The aim was to find the strain along [110] under uniaxial stress at which the volume per atom of MgS (rock salt) reached 17.70 Å³, within 0.03 Å³. This was done with PBEsol calculations in ABINIT. Runs could be performed only at -3, -1.5, 0, +1.5 and +3 %.

At 0 %, the first run gave 17.42 Å³. At this stage the result was too low. It is known that stretching a crystal usually gives it more volume, so the search moved to +3 %. There the value was 17.71 Å³. This was within the tolerance, and the search ended there. An interpolation between the runs placed exactly 17.70 Å³ at about +2.90 %.